To find the biaxial strain in the (001) plane at which the volume per atom of ZrNb2N3 (Immm) comes to 11.331 Å³, give or take 0.020 Å³, I did a series of r2SCAN runs in VASP 6.6.1. I have -2, -1, 0, +1 and +2 % to choose from when setting up runs, and nothing in between.

Starting at +2 %, I get 11.458 Å³.

The result so far is too high. Since stretching a crystal usually gives it more volume, I moved to 0 %, which gives 11.225 Å³.

A straight line through the last two runs reaches the target at about +0.9 %. The nearest setting available is +1 %, which gives 11.341 Å³.

That is within the tolerance, so the search ends here.